### Identifying a crystal with a specified effective hole mass among crystals that contain gallium

The effective hole mass of 10 crystals that contain gallium is calculated one candidate after another with GLLB-SC in GPAW, until one is within 0.008 mₑ of 0.214 mₑ. Structural relaxation had been carried out beforehand with PBEsol.

Earlier calculations provide the minimum direct gap for all candidates, as listed below.

```json
[
  {"candidate": "GaInBi2S6 (P-6m2)", "minimum direct gap (eV)": 1.6},
  {"candidate": "GaAgTe2 (I-42d)", "minimum direct gap (eV)": 0.8},
  {"candidate": "Ga3AlAs4 (P-43m)", "minimum direct gap (eV)": 1.5},
  {"candidate": "Al2GaP3 (P3m1)", "minimum direct gap (eV)": 3.3},
  {"candidate": "AlGa2As3 (I-4m2)", "minimum direct gap (eV)": 1.6},
  {"candidate": "Al3Ga2InP6 (Pm)", "minimum direct gap (eV)": 2.6},
  {"candidate": "GaAgSe2 (I-42d)", "minimum direct gap (eV)": 1.0},
  {"candidate": "AlGa3Sb4 (P-43m)", "minimum direct gap (eV)": 0.7},
  {"candidate": "GaInP2 (P-4m2)", "minimum direct gap (eV)": 1.9},
  {"candidate": "AlGa3AsP3 (Cm)", "minimum direct gap (eV)": 2.5}
]
```

For crystals that contain gallium, earlier results indicate that the effective hole mass is mostly larger when the minimum direct gap is larger. This rule guided the next choice. For the first candidate, Al2GaP3, the result is 0.326 mₑ. Because the result is too high, AlGa3AsP3 is calculated next, as its minimum direct gap of 2.5 eV is smaller. It gives 0.241 mₑ. From the last two results, a linear estimate gives roughly 2.2 eV for the minimum direct gap. The candidate left that comes nearest is GaInP2 (1.9 eV). It gives 0.219 mₑ. The search ends here, as this crystal fits the target. In total, three runs were made.